This exercise finds the biaxial strain in the (110) plane giving GaInAg2Se4 (I-4) a density of 5.787 g/cm³, within 0.010 g/cm³. All runs are PBEsol calculations in GPAW 26.7.0. The calculations can be set up for the following settings and no others: -2.4, -1.2, 0, +1.2 and +2.4 %.

The search begins at −1.2 %, with a result of 5.822 g/cm³. The value so far is too high. Since stretching a crystal usually lowers its density, the next run uses 0 %. It gives 5.755 g/cm³. No available setting meets the target of 5.787 g/cm³. It lies between the results for the neighbouring settings −1.2 % and 0 %, but both miss the tolerance. The best of the two is 0 %, which gives 5.755 g/cm³. Linear interpolation places the target near −0.6 %.